Solving for the biaxial strain in the (0001) plane at which WMoSe2S2 (P-6m2) reaches a target volume per atom

Task: find the biaxial strain in the (0001) plane that brings the volume per atom of WMoSe2S2 (P-6m2) to 19.3 Å³. The result may deviate by 0.1 Å³. We compute with PBE+D3(BJ) in the unnamed plane-wave code. We can run the calculation at 0, +1.2, +2.4 and +3.6 %, and at no other setting.

We start at 0 %. The result is 18.5 Å³. The value so far is too low. We know that stretching a crystal usually gives it more volume. The next setting is therefore +1.2 %. It gives 18.9 Å³. The linear estimate from the last two runs is about +2.4 %. We run the nearest setting, +2.4 %. The result is 19.3 Å³. That lies within the tolerance. The search took three runs.